The aim is to find the pressure at which the mean nearest-neighbour distance of Li2GaAu (F-43m) reaches 2.624 Å, within 0.007 Å. Calculations with r2SCAN in GPAW answer this. Only the settings 0, 5, 10 and 15 GPa are accessible in the calculations.

The first run, at 0 GPa, gives 2.681 Å.

The value obtained so far was too high. It is known that pressure usually brings the atoms closer together. The next run therefore used 5 GPa, on the side this points to. It gave 2.626 Å.

The target was 2.624 Å, and this result lies within the tolerance. The search therefore ends.